The aim is to identify the biaxial strain in the (0001) plane for which ZnCO3 (R-3c) exhibits a minimum optical phonon frequency of 147 cm⁻¹ within 1 cm⁻¹. The calculations employ r2SCAN as implemented in the unnamed plane-wave code. The set of settings at which runs were possible comprises -0.8, 0, +0.8 and +1.6 % and no others.

At 0 %, the first result is 154 cm⁻¹. Because the value is too high and one run alone does not reveal which way to proceed, a second calculation at +1.6 % is carried out. It returns 147 cm⁻¹. This value lies within the tolerance, and the search therefore ends after two runs.